The search concerns 10 crystals that contain lead, of which one with a band gap of 0.687 eV (within 0.100 eV) is wanted. Each band gap is calculated separately with PBEsol in FLEUR. Structures relaxed previously with LDA were used for these calculations.

For every candidate, the mean atomic mass is already available, as listed below.

| candidate | structure | mean atomic mass (u) |
|---|---|---|
| CdPbTe2 | R3m | 143.7 |
| BaZr2PbO6 | Pmm2 | 62.3 |
| SnPbSeS | P4/mmm | 109.2 |
| CdPbSe2 | R3m | 119.4 |
| BaZr2PbO6 | P4/mmm | 62.3 |
| BaZr2PbO6 | Amm2 | 62.3 |
| SiGe2SnPb8 | I4/mmm | 162.5 |
| Pb4Te2SeS | C2/m | 149.4 |
| Be2Ge2Pb | P4/nmm | 74.1 |
| ZrPbS3 | Pnma | 78.9 |

Earlier results for crystals that contain lead show that a higher mean atomic mass mostly goes with a smaller band gap. This is used to guide the choice.

The search starts with BaZr2PbO6 (P4/mmm), giving 3.400 eV. As the value is too high, CdPbTe2 is calculated next, its mean atomic mass being higher at 143.7 u. The result is 0.744 eV. The target is met by this crystal, so no further candidates are examined.